The task is to find, among 11 crystals that contain oxygen, a crystal with a density of 6.584 g/cm³ within 0.070 g/cm³. We use CHGNet 0.3.0 in the chgnet package and treat the candidates one by one. For every candidate the mean atomic mass is already known. The table gives it.

| candidate | structure | mean atomic mass (u) |
|---|---|---|
| ZnIn2O4 | spinel | 51.3 |
| ScBiO3 | R3m | 60.4 |
| Ba2YBiO6 | Fm-3m | 66.9 |
| LaSc2SbO6 | R32 | 44.7 |
| ScInO3 | P6_3/mmc | 41.6 |
| PbTiO3 | P4mm | 60.6 |
| Co3CuPd4O8 | R-3m | 49.6 |
| GeO2 | rutile | 34.9 |
| CrReO6 | P4/mmm | 41.8 |
| SnO2 | P2_13 | 50.2 |
| NbInO4 | P2/c | 45.3 |

For crystals that contain oxygen, previous results indicate that mean atomic mass and density mostly rise together, so that a higher mean atomic mass points to a higher density. This serves as a guide in the search.

1. A first calculation, for NbInO4, returns 5.944 g/cm³.
2. Too low a value calls for a higher mean atomic mass. With 50.2 u, SnO2 fits, and its calculation yields 4.032 g/cm³.
3. Against the rule of thumb, the result for SnO2 moves away from the target. The mean atomic mass is thus only part of the picture, and we go on. Since the result falls short of the target, the next candidate has a higher mean atomic mass. We take Ba2YBiO6 (66.9 u) and find 6.687 g/cm³.
4. We are above the target and move to PbTiO3, whose mean atomic mass of 60.6 u is lower. This gives 6.947 g/cm³.
5. The result for PbTiO3 moves away from the target, against the rule of thumb, so the mean atomic mass is not all that counts. We continue the search. Since the result exceeds the target, the next candidate has a lower mean atomic mass. We take ScBiO3 (60.4 u) and find 6.580 g/cm³.

After five runs, ScBiO3 yields 6.580 g/cm³ and so meets the target.